This section traces a search for the thickness of a film with (11-20) faces at which the electron affinity of MgCd3Te2Se2 (P3m1) equals 3.46 eV, within 0.03 eV, based on PBE calculations performed in VASP 6.6.1. Calculations are available only at the following settings: 4.5, 6.8, 9 and 11.3 Å.

A first calculation at 11.3 Å gives a value of 4.04 eV. With the extreme setting already giving too high a value, the search can only proceed in one direction. The next run therefore uses 6.8 Å, and the value it gives is 3.79 eV. The value approached the target but did not reach it. Moving on to 4.5 Å, the result is 3.45 eV. With the result now inside the tolerance, the search ends. It required three runs in all.